I want the strain along [001] under uniaxial stress at which the uniaxial stress of Si5C (I-4m2) reaches 2.1 GPa, within 0.4 GPa. I calculate it with r2SCAN in VASP 6.6.1. Only -2, -1, +1 and +2 % can be computed, so I stay with those.

At +2 % the result is 3.7 GPa.

Current result: too high. Because more stretching needs more tensile stress, the next setting is -1 %. It gives -1.7 GPa.

Drawing a straight line through the last two results, I expect the target at about +1.1 %. At +1 %, the nearest setting, the result is 1.9 GPa.

That meets the target of 2.1 GPa, and I end the search.